The share of Sb replaced by As is sought at which the mean nearest-neighbour distance of GaInBiSb (R3m) comes to 2.651 Å, to within 0.007 Å. Runs use PET-OMAD-S with UPET. The entries for this crystal cover 0, 25, 50, 75 and 100 % and no other settings.

A first calculation at 0 % yields 2.752 Å. Because the first run, at the end of the range, gave too high a value, all remaining candidates lie on one side. The next is 25 %, with a result of 2.726 Å. By linear estimate from the last two runs, the target lies near 97 %. The run at 100 %, the closest setting available, gives 2.620 Å. A linear estimate through the last two points gives about 78 %, so the next run is at 75 %. It yields 2.656 Å. This satisfies the tolerance. No more settings are tried.